**Worked exercise: setting the density of NaIO2F2 (Cmcm) through the biaxial strain in the (010) plane**

For NaIO2F2 (Cmcm), the question was which biaxial strain in the (010) plane would bring the density to 3.775 g/cm³, within 0.010 g/cm³. Runs with PET-MAD-S 1.6 in UPET were made to settle it. Only -1.2, 0, +1.2 and +2.4 % were open to calculation, so the answer had to be chosen from among these values.

A first run was made at 0 %. It gave 3.929 g/cm³. The result so far was too high. Since stretching a crystal usually lowers its density, the next run used +1.2 %, which gave 3.848 g/cm³. From the last two runs, a linear estimate put the target at about +2.3 %. The nearest setting we could use was +2.4 %. It gave 3.768 g/cm³. The result was close enough to 3.775 g/cm³, within the tolerance, and the search stopped here.